A screen of crystals that contain lutetium for a chosen minimum direct gap

Which of 14 crystals that contain lutetium has a minimum direct gap of 1.60 eV, within 0.20 eV? Candidates were calculated one after another with HSE06@PBE in GPAW 26.7.0. Each structure had been relaxed with PBE before the present calculations. For every candidate, the mean atomic mass is available beforehand, as listed below.

```
candidate   structure  mean atomic mass (u)
LaLuNb2O8          C2                    52
Lu2ZnS4        spinel                    78
LuYAl2O6           R3                    41
LaLuAl2O6         R32                    46
Cs2LiLuCl6      Fm-3m                    66
La2LuAlO6        P3m1                    58
Lu2Se2S         P-6m2                   108
Lu2YAl3O9        Cmmm                    44
LuGaIn2O6          R3                    57
Lu4Te3O3           Cm                   113
LuYGa2O6       P4/mmm                    50
La2LuYO6           Cm                    64
Lu3TaO7          Cmmm                    74
Lu2GaInO6       P-6m2                    63
```

For crystals that contain lutetium, earlier results indicate that the minimum direct gap is mostly smaller where the mean atomic mass is higher. This served as a guide in the search.

The first candidate, Lu2GaInO6, gives a minimum direct gap of 3.98 eV. With the value above the target, we turned to Lu2ZnS4, whose mean atomic mass is higher at 78 u, giving 1.74 eV. Since its value matches the target of 1.60 eV within the tolerance, this crystal is the one that was looked for.